### LiAlO2 (R-3m): minimum direct gap against biaxial strain in the (11-20) plane

At what biaxial strain in the (11-20) plane does the minimum direct gap of LiAlO2 (R-3m) equal 6.86 eV to within 0.01 eV? This is determined by revPBE calculations in Quantum ESPRESSO 7.5. Structures: relaxed with LDA prior to these calculations. The set of permitted settings is restricted to -0.5, 0, +0.5 and +1 %.

A first calculation at 0 % returns 7.06 eV. Too high. With one point the direction is undetermined, so the next run is at +0.5 %: 6.97 eV. Assuming a straight line through the last two results, the target lies near +1.11 %. The run is made at the closest available setting, +1 %, and gives 6.86 eV. With this result the target of 6.86 eV is reached within the tolerance, and the search stops.